We sought the biaxial strain in the (001) plane at which the mean nearest-neighbour distance of BaSrZrSnO6 (F-43m) reaches 2.233 Å, within 0.002 Å, using rigid-ion Morse calculations in LAMMPS. Only the settings -1.2, 0, +1.2 and +2.4 % are accessible in the present set of runs.

A first calculation at 0 % results in 2.227 Å. At this stage the result was too low. It is known that stretching a crystal usually moves its atoms apart, so +2.4 % was chosen next, giving 2.242 Å.

At +1.2 %, the setting closest to the linear estimate of +1.0 %, the result is 2.234 Å. The result agrees with the target of 2.233 Å within the tolerance, so the search stopped here.